Crystals of space group R3m with a desired mean nearest-neighbour distance

Among 10 crystals of space group R3m, we seek one with a mean nearest-neighbour distance of 2.17 Å ± 0.02 Å, computing candidates in turn with r2SCAN using VASP.

Known values of mean atomic mass for all candidates are given below.

```json
[
  {"candidate": "Ta2Nb3V2C7", "mean atomic mass (u)": 59.04},
  {"candidate": "Al2PN", "mean atomic mass (u)": 24.74},
  {"candidate": "Ga4In3Sb2As5", "mean atomic mass (u)": 88.68},
  {"candidate": "Ti2Ta2NbC5", "mean atomic mass (u)": 61.06},
  {"candidate": "BaZrNi2Sb2", "mean atomic mass (u)": 98.24},
  {"candidate": "TiRe3Te4S4", "mean atomic mass (u)": 103.76},
  {"candidate": "ZnGa4As4S", "mean atomic mass (u)": 67.60},
  {"candidate": "B4Sb2PN", "mean atomic mass (u)": 41.47},
  {"candidate": "In2NiCu2Ag3", "mean atomic mass (u)": 92.38},
  {"candidate": "In5Sb4P", "mean atomic mass (u)": 109.21}
]
```

Earlier results show that crystals of space group R3m with a higher mean atomic mass mostly have a larger mean nearest-neighbour distance. The selection follows this trend.

The first candidate, ZnGa4As4S, gives 2.41 Å. The value is too high. B4Sb2PN, with a lower mean atomic mass (41.47 u), gives 1.93 Å. Joining the last two results by a straight line gives a mean atomic mass of about 54.53 u for the target. Ta2Nb3V2C7, with 59.04 u, is nearest and gives 2.18 Å. This crystal meets the target of 2.17 Å, ending the search after three runs.